Calculations with MACE-MPA-0 in MACE 0.3.16 are carried out on 10 platinum interstitials, one at a time, to find one with a defect formation energy of 3.885 eV, within 0.200 eV. The table below lists the previously calculated maximum shift of a host atom for each of the candidates.

| candidate | crystal structure | defect | max. shift of a host atom (Å) |
|---|---|---|---|
| Al2Pt | antifluorite | Pt interstitial, cell of 49 atoms | 0.096 |
| Al4CuPt | P4/mmm | Pt interstitial, cell of 25 atoms | 2.843 |
| Ni3PtSi2Ge2 | Pm | Pt interstitial, cell of 33 atoms | 2.465 |
| PtSnTe4 | P2/m | Pt interstitial, cell of 25 atoms | 0.434 |
| PdPtSiGe | Pmc2_1 | Pt interstitial, cell of 33 atoms | 0.417 |
| Na2PtO2 | Immm | Pt interstitial, −1.2% biaxial strain in the (001) plane, cell of 36 atoms | 0.222 |
| PtSi | Pnma | Pt interstitial, cell of 33 atoms | 0.455 |
| Tl2Pt10AsP | Pmmm | Pt interstitial, cell of 29 atoms | 0.367 |
| CoPtSi4 | R-3m | Pt interstitial, cell of 25 atoms | 0.189 |
| Pt | fcc | Pt interstitial, cell of 28 atoms | 0.402 |

Previous calculations on platinum interstitials show a tendency for the defect formation energy to be lower when the maximum shift of a host atom is larger. This tendency informs the choice of the next candidate. Starting with the Pt interstitial in Ni3PtSi2Ge2, the result obtained is 0.467 eV. As the result is too low, a candidate with a smaller maximum shift of a host atom is taken next. For the Pt interstitial in PtSi (0.455 Å), the calculation gives 3.328 eV. The value lies below the target. The search therefore moves to the Pt interstitial in Na2PtO2, whose maximum shift of a host atom of 0.222 Å is smaller, and obtains 4.009 eV. This is the crystal that was sought, and the search concludes here.